This entry searches 15 crystals that contain tin for one whose effective electron mass is 0.49 mₑ to within 0.02 mₑ. Candidates are calculated one after another with LDA, using VASP. Atomic positions and cells were taken from a prior relaxation with PBE.

Earlier calculations give the minimum direct gap of each candidate, as listed in the table below.

```
candidate,minimum direct gap (eV)
SnO2 (Pbcn),0.986
SrCaSn2O6 (P4/mmm),2.062
ZrHfSn2O8 (Pmmm),1.659
SnCO4 (P2_1),1.700
SiSn3O8 (Immm),1.165
ZrHfSn2O8 (Cmm2),2.356
WSnO5 (I4mm),1.959
CaZr2SnO6 (Pmm2),3.007
Sn3Se2O4 (C2),0.736
Si2SnO6 (C222),3.002
K2SrSnCl6 (P4/mmm),1.584
SnSiO4 (P6_3),2.885
Mg2SiSnN4 (I-4),2.305
TiSnPb2O6 (Pmm2),1.801
Sr3Ti2SnO9 (P4/mmm),2.098
```

Among crystals that contain tin, a larger minimum direct gap has generally gone together with a larger effective electron mass in earlier results, which helps to decide which candidate to try.

The first candidate is Sn3Se2O4, with a calculated effective electron mass of 0.25 mₑ.

To bring the result up, a crystal with a larger minimum direct gap is needed, and K2SrSnCl6, with a minimum direct gap of 1.584 eV, gives 0.28 mₑ.

The value is too low, which points to a larger minimum direct gap. The next choice, Sr3Ti2SnO9 at 2.098 eV, yields 0.61 mₑ.

A linear estimate through the previous two points places the target at a minimum direct gap near 1.911 eV. Of the untried candidates, WSnO5 with 1.959 eV lies closest and comes out at 1.00 mₑ.

The result for WSnO5 moved away from the target, against the rule of thumb, so the minimum direct gap is clearly not all that counts. The search continues nonetheless. Since the result lies above the target, the next candidate should have a smaller minimum direct gap. The crystal ZrHfSn2O8 (Pmmm), with 1.659 eV, gives 0.30 mₑ.

Following a straight line through the last two results, the target should lie at a minimum direct gap of about 1.740 eV. The nearest candidate still available is SnCO4, with 1.700 eV, and it gives 0.48 mₑ.

This meets the target of 0.49 mₑ within the tolerance, so this crystal is the match, after six runs.